The question is which of 13 crystals of space group Pnma has a formation energy of -0.368 eV/atom, within 0.090 eV/atom. I answer it by calculating the candidates one after another with PBE+U in VASP. Before choosing, I collected the volume per atom of each candidate from earlier calculations, as shown in the following table.

| candidate | volume per atom (Å³) |
|---|---|
| EuAgHg | 27.1 |
| SmFeO3 | 12.0 |
| CaCo2O4 | 9.6 |
| MnTlF5 | 16.3 |
| CaEuHg | 34.4 |
| Na2VO3F | 14.8 |
| MnFeCO4 | 11.5 |
| GdNiO3 | 11.3 |
| GdRhB2 | 12.9 |
| LiFeSiO4 | 10.2 |
| KMnSO4 | 17.1 |
| SrVInO4 | 12.8 |
| CoAu2O4 | 13.8 |

For crystals of space group Pnma, the formation energy is mostly higher where the volume per atom is larger, according to earlier results. This guided my choice.

1. Starting with KMnSO4, I get -1.830 eV/atom for the formation energy.
2. The value is too low. So the next pick is EuAgHg, whose volume per atom is larger, at 27.1 Å³. It gives -0.404 eV/atom.

This crystal is the one that matches the target of -0.368 eV/atom, so the search is complete.